This search covers 9 crystals of space group P3m1. It seeks a density of 6.7 g/cm³ (tolerance 0.2 g/cm³) and calculates it with PBE in GPAW for one candidate at a time.

Known mean atomic masses of the candidates:

| candidate | mean atomic mass (u) |
|---|---|
| Cd2HgTe2Se | 126.60 |
| NaCoCuS2 | 41.92 |
| TiSi7C8 | 21.28 |
| Cd2AsCl | 83.80 |
| Pd2Pt2Te2SeS | 121.15 |
| TaGe2Pb2C | 125.44 |
| MgZnSeS | 50.18 |
| NbSiC2 | 36.25 |
| CdSiN2 | 42.13 |

Earlier results show a pattern for crystals of space group P3m1. Those with a higher mean atomic mass mostly also have a higher density, which guides the next pick. For Pd2Pt2Te2SeS, the first candidate, the result is 10.0 g/cm³. The result exceeds the target, so the search moves to a lower mean atomic mass: MgZnSeS (50.18 u) yields 3.6 g/cm³. A straight line through the last two results puts the target at a mean atomic mass of about 84.56 u. Of those left, Cd2AsCl comes nearest (83.80 u) and gives 4.5 g/cm³. After three runs, the search stops without a result. The results so far and the rule behind the search put the mean atomic mass of the wanted crystal between 83.80 u and 121.15 u. No untried candidate lies in that range. The closest result was Cd2AsCl, with 4.5 g/cm³.